The question: which of 8 crystals of space group Cc has a minimum direct gap of 5.489 eV, within 0.060 eV? We calculate the minimum direct gap with LDA in VASP, one candidate at a time. From earlier calculations we already know the volume per atom of each candidate:

```
candidate  volume per atom (Å³)
Ga2Te3                   29.712
Zn3SeS2                  19.621
In2Te3                   33.969
SiO2                     14.871
Au2GeS3                  20.689
Ga2BP3                   16.430
MgCd2Se3                 26.652
Al2Te3                   30.452
```

Among crystals of space group Cc, a larger volume per atom mostly goes with a smaller minimum direct gap, according to earlier results. That helps us pick the next candidate. The first candidate is In2Te3, and its minimum direct gap comes out as 0.366 eV. The value is too low. Going to a smaller volume per atom, the next candidate is Ga2BP3 at 16.430 Å³, giving 1.384 eV. Since the result is below the target, we pick SiO2, with a smaller volume per atom of 14.871 Å³. Result: 5.527 eV. So this is the crystal we wanted, and the search ends here.